## The volume per atom of LaYAl2O6 (P4/mmm) as a function of biaxial strain in the (001) plane: locating the target

We want the biaxial strain in the (001) plane at which the volume per atom of LaYAl2O6 (P4/mmm) comes to 10.648 Å³, give or take 0.030 Å³, and we are finding it with PW91 in VASP. For now, the set of settings we can run is limited to -1.5, 0, +1.5 and +3 %.

The first run, at +3 %, gives 11.057 Å³.

Our current value is too high, and stretching a crystal usually gives it more volume. That tells us which side to search, so the next setting was 0 %, giving 10.630 Å³. We are now within the tolerance of the target, so no further runs are needed. In total the search took two runs.